At which biaxial strain in the (001) plane does the volume per atom of Li2AlNiO4 (C2/m) come to 8.52 Å³, within 0.02 Å³? We answer this with SevenNet-l3i5 calculations in SevenNet 0.13.0. Runs are available at -1.5, -0.75, 0, +0.75 and +1.5 % and at no other setting.

The first run, at -0.75 %, gives 8.34 Å³.

With the value too low, the study turns to the side that the physics favours, because stretching a crystal usually gives it more volume. It runs +0.75 % and obtains 8.53 Å³.

With this the search reaches 8.52 Å³ within the tolerance and stops.

Exactly 8.52 Å³ would follow, by interpolation between the runs, at about +0.671 %.